The task is to find, among 10 crystals of space group P-4m2 that contain nitrogen, a crystal with a band gap of 5.27 eV, to within 0.10 eV. Each candidate is calculated separately with PBE0@PBE in GPAW. Before these calculations, each structure had been relaxed with PBEsol. Each candidate comes with a known mean atomic mass, as listed here.

| candidate | mean atomic mass (u) |
|---|---|
| GaInN2 | 53.1 |
| KYCdN2 | 53.7 |
| GaAlN2 | 31.2 |
| YGaN2 | 46.7 |
| CsYCdN2 | 72.4 |
| Al3GaAs2N2 | 41.1 |
| YInN2 | 57.9 |
| AlB3N4 | 14.4 |
| GaAl3N4 | 25.8 |
| CsLiSnN2 | 57.3 |

In earlier results for crystals of space group P-4m2 that contain nitrogen, crystals with a higher mean atomic mass mostly show a smaller band gap. The choice of candidate follows this trend. The first candidate is KYCdN2, which gives 1.66 eV. Too low. To bring the value up, we move to a lower mean atomic mass. The next candidate is AlB3N4 with 14.4 u, and it gives 5.29 eV. The result lies within the tolerance, so we have found the crystal we wanted after two runs.